## Setting the share of N replaced by C to match a wanted volume per atom for TiNbN2 (P4/mmm)

The question here is at which share of N replaced by C the volume per atom of TiNbN2 (P4/mmm) reaches 10.49 Å³, within 0.03 Å³. We answer it with PBEsol calculations in VASP. You can choose from 0, 25, 50, 75 and 100 %. Other settings cannot be run.

The first run, at 25 %, gives 10.09 Å³. That is too low, and one run does not tell us which way to go, so we try 50 % next. It gives 10.24 Å³.

From the last two runs, a linear estimate lands at about 92 %. The closest setting we have is 100 %. There the value is 10.50 Å³. The result falls within the tolerance, which completes the search.